**Strain along [100] under uniaxial stress required for a target band gap in BPO4 (I222)**

For BPO4 (I222), the strain along [100] under uniaxial stress that gives a band gap of 5.551 eV within 0.020 eV is determined with LDA, using SIESTA. All structures had previously been relaxed using PBE+D3(BJ). Calculations can be carried out at -1.5, 0, +1.5 and +3 % and at no other settings.

A first run is made at 0 % and gives 5.824 eV. The value exceeds the target. Since the direction is not known from a single run, a second run is made at +3 %, giving 5.541 eV. The result is close enough to 5.551 eV, so the search is ended. In total, two runs were made.